### Volume per atom of Zr2Hf2C3N (R-3m) as a function of biaxial strain in the (0001) plane

For Zr2Hf2C3N (R-3m), the biaxial strain in the (0001) plane is varied until the volume per atom is within 0.050 Å³ of 12.808 Å³. All runs use PBE in CP2K. No runs are provided outside the set -2.4, -1.2, 0, +1.2 and +2.4 %.

At 0 %, the first calculation yields 12.616 Å³.
The current value is too low. Since stretching a crystal usually gives it more volume, the next setting is +1.2 %, which gives 12.842 Å³.
That lies within the tolerance, so no further runs are made.